We want to find the share of Zr replaced by W at which ZrO2 (P2_1/c) has a mean nearest-neighbour distance of 2.053 Å, give or take 0.003 Å. To find it, we run PBEsol calculations in VASP. The available settings are limited to 0, 25, 50, 75 and 100 %.

We start at 50 % and get 2.039 Å. Too low so far. To see which way the value moves, we make a second run at 0 %, which gives 2.084 Å. The last two runs, joined by a straight line, put the target at roughly 34 %. At 25 %, the closest setting to that, the result is 2.053 Å. The result falls within the tolerance, so the search is finished after three runs.

For reference, here are all of these runs again, in the order they were carried out.

| share replaced (%) | mean nearest-neighbour distance (Å) |
|---|---|
| 50 | 2.039 |
| 0 | 2.084 |
| 25 | 2.053 |